I search for the biaxial strain in the (100) plane that brings the volume per atom of Hf2CN (Pmmn) to 11.684 Å³ ± 0.020 Å³, calculating with PET-MAD-S 1.6 in UPET 0.3.1. Available settings: -2.4, -1.6, -0.8 and 0 %. Calculations at other settings are not possible.

The first run, at -0.8 %, gives 11.956 Å³. So far the result is too high. Because stretching a crystal usually gives it more volume, the next run used -1.6 %. It gives 11.818 Å³. A straight line through the last two runs reaches the target at about -2.38 %. The nearest available setting is -2.4 %, which gives 11.683 Å³. The value is close enough to 11.684 Å³, so I end the search after three runs.

For reference, I give the full list of runs in the order in which they were carried out.

| strain (%) | volume per atom (Å³) |
|---|---|
| -0.8 | 11.956 |
| -1.6 | 11.818 |
| -2.4 | 11.683 |